Search for the pressure that gives Pt2Si (I4/mmm) a target product of resistivity and mean free path

The question is at which pressure the product of resistivity and mean free path of Pt2Si (I4/mmm) reaches 10.71 ×10⁻¹⁶ Ω m², within 0.01 ×10⁻¹⁶ Ω m². Calculations with PBEsol in VASP answer it. Only the settings 0, 1.5, 3 and 6 GPa are available for runs.

At 0 GPa, the first run gives 10.93 ×10⁻¹⁶ Ω m². Run 1 used the outermost setting. The value was above the target. Settings past this end do not exist. The search therefore continues inward with 1.5 GPa. This run gives 10.89 ×10⁻¹⁶ Ω m². The target is still ahead in the same direction. The run at 6 GPa gives 10.71 ×10⁻¹⁶ Ω m². The tolerance is met. The search concludes with three runs in total.